In2AgAu6Pd (P3m1): locating the pressure that yields a chosen lattice parameter a

The question is at which pressure the lattice parameter a of In2AgAu6Pd (P3m1) reaches 4.5320 Å, within 0.0030 Å. Calculations with PBE in the unnamed plane-wave code are used to answer it. Only the settings 0, 1, 2 and 4 GPa were available for the calculations.

Starting at 0 GPa, the calculation yielded 4.5633 Å.

The present result is too high, and because pressure usually shortens the lattice parameters, the appropriate side of the range is clear. The next run, at 2 GPa, returned 4.5329 Å.

This result falls within the accepted tolerance around the target of 4.5320 Å. No further setting was tested.